# Finding the biaxial strain in the (001) plane that gives Zr2Ti3N5 (I4/mmm) a chosen strain normal to the plane

The aim is to find the biaxial strain in the (001) plane at which Zr2Ti3N5 (I4/mmm) has a strain normal to the plane of -0.7 %, within 0.1 %. The runs were made with PBEsol in Quantum ESPRESSO 7.5. For this question the available settings are -1.5, -0.75, +0.75 and +1.5 %. No other values can be computed.

Starting at -0.75 %, the calculation gives 0.3 %. It is known that a crystal that is stretched in a plane usually gets thinner across it. As the value obtained so far is too high, the search moves to +1.5 %, and the result there is -0.7 %. The target, -0.7 %, is reached within the tolerance, so the search ends.